Target for GaCuW2O8 (P2): strain normal to the plane of −1.5 %, tolerance 0.2 %. The setting varied is biaxial strain in the (100) plane. Calculations use PBEsol in VASP 6.6.1. We can compute at -1.5, -0.75, +0.75 and +1.5 %, and at no setting in between.

The starting run, at −1.5 %, yields 1.6 %. As a crystal that is stretched in a plane usually gets thinner across it, a value that is too high calls for a step toward +0.75 %. That run gives −0.8 %. Drawing a line through the last two results gives about +1.41 %. At +1.5 % the result is −1.5 %. Close enough to the target of −1.5 %. Search finished.